Among 10 crystals that contain bismuth, the search looks for a density of 12.3 g/cm³, allowing 0.2 g/cm³. Each candidate is calculated separately with rev-vdW-DF2 in CP2K.

The candidates and their known mean atomic masses:

| candidate | structure | mean atomic mass (u) |
|---|---|---|
| HfPdBi | I4mm | 165 |
| AlGaBiP | Pmm2 | 84 |
| Y2Pt2BiSb | R3m | 150 |
| TaBiP2Cl2 | P-6m2 | 87 |
| ScGe4Bi3Te10 | Pm | 124 |
| Ge2BiSbTe5 | R3m | 124 |
| NaBiF6 | Fm-3m | 43 |
| Cs2CuBiCl6 | Fm-3m | 75 |
| Ge2BiSbTe5 | Cm | 124 |
| TaPb2BiO6 | C2/m | 90 |

Previous results on crystals that contain bismuth indicate that the density is mostly higher when the mean atomic mass is higher. This trend directs the search.

Run 1: ScGe4Bi3Te10, with a density of 6.2 g/cm³. The value is too low. The candidate HfPdBi has a higher mean atomic mass, 165 u, and its result is 12.2 g/cm³. The search ends with this crystal.